At which shear strain between [1-100] and [0001] does the minimum direct gap of GeSnTeS (R3m) reach 0.382 eV, within 0.007 eV? We answer this with calculations using LDA in GPAW. Before these calculations, the structures had been relaxed with r2SCAN+rVV10, which is a different method. Runs can be done at 0, +1.12, +2.25 and +3.38 %, and at no other setting.

The first setting tried is +1.12 %, which gives 0.338 eV. This is too low. One run does not show which direction to go, so a second run is made at 0 %. It gives 0.384 eV. This lies within the tolerance around the target, and the search is complete after two runs.